# A search over the biaxial strain in the (001) plane for a given mean nearest-neighbour distance of La2ScAlO6 (I4/m)

Task: find the biaxial strain in the (001) plane that gave La2ScAlO6 (I4/m) a mean nearest-neighbour distance of 2.0689 Å, to within 0.0006 Å. The calculations were done with PBE in SIESTA. Only 0, +1, +2 and +3 % were open to calculation, so the answer had to be chosen from among these values.

The search started with a run at 0 %, which gave 2.0574 Å. At this stage the value was too low. It is known that stretching a crystal usually moves its atoms apart. The search therefore continued with +2 %, and the result was 2.0645 Å.

From the last two runs, a linear estimate put the target at about +3.2 %. The nearest setting we could use was +3 %. It gave 2.0690 Å. This was within the tolerance of the target, and the search ended after three runs.